# Screening crystals of the CsCl type for a target Fermi velocity

The search covers 8 crystals of the CsCl type and stops at one whose Fermi velocity is 5.38 ×10⁵ m/s, within 0.06 ×10⁵ m/s. Calculations use MS2 in GPAW, one candidate per run. The crystal structures were relaxed beforehand with a different method, PBE. The mean atomic mass of each candidate is already known and is listed below.

```
candidate  mean atomic mass (u)
MnRh                       78.9
SrHg                      144.1
AlRu                       64.0
ZrRh                       97.1
FeCo                       57.4
BaHg                      169.0
CsRb                      109.2
CaHg                      120.3
```

In crystals of the CsCl type, the Fermi velocity is mostly higher when the mean atomic mass is higher, as earlier results show. The search uses this trend to pick candidates.

1. The first candidate is CsRb, with a Fermi velocity of 5.54 ×10⁵ m/s.
2. To lower the result, the search moves to a lower mean atomic mass, choosing ZrRh (97.1 u). Its result is 5.40 ×10⁵ m/s.

At 5.40 ×10⁵ m/s, ZrRh meets the target of 5.38 ×10⁵ m/s. In total, two runs were needed.